# Crystals that contain selenium: which one has the wanted band gap

The target is a band gap of 0.50 eV, with a tolerance of 0.10 eV. There are 11 crystals that contain selenium to choose from. Each band gap comes from an mBJ calculation in VASP 6.6.1. The structures used here come from an earlier relaxation with r2SCAN.

The mean atomic mass is already known for each candidate. It is listed below.

| candidate | structure | mean atomic mass (u) |
|---|---|---|
| TlSe | I4/mcm | 141.68 |
| Ag4SeSO8 | F222 | 47.89 |
| Ga4TeSeS2 | Ama2 | 68.70 |
| Ge3Se4O2 | P1 | 62.86 |
| Cd4SeS3 | Pm | 78.10 |
| InCuSe2 | P3m1 | 84.08 |
| Zn4TeSe2S | I-42m | 72.39 |
| Al2TeSeS | Cc | 58.52 |
| MgZn3SeS3 | R3m | 49.45 |
| SiGeSe2S2 | P1 | 53.80 |
| MnCdSe2 | Cm | 81.32 |

Among crystals that contain selenium, a higher mean atomic mass usually goes with a smaller band gap. The search uses this to pick the next candidate.

The search starts with Zn4TeSe2S. The result is 2.72 eV.

This is too high. So a crystal with a higher mean atomic mass is next: TlSe, with 141.68 u. It gives 0.57 eV.

The search is complete after two runs. This crystal meets the target.